The aim is to find the strain along [001] under uniaxial stress at which NiCu2PbS4 (I-4) has a uniaxial stress of 0.14 GPa, to within 0.03 GPa. Calculations were performed with SevenNet-0 using SevenNet 0.13.0. Results exist for the settings -1.6, -0.8, +0.8 and +1.6 % only. Intermediate settings were not computed.

Starting at -0.8 %, the value obtained is -0.13 GPa. As more stretching needs more tensile stress, and the value obtained so far was too low, the search continued with +1.6 %. The result was 0.27 GPa. From the last two points, a linear estimate puts the target at roughly +0.82 %. The nearest setting is +0.8 %, where the result is 0.13 GPa. The result is close enough to 0.14 GPa, so no further runs are needed. The search took three runs.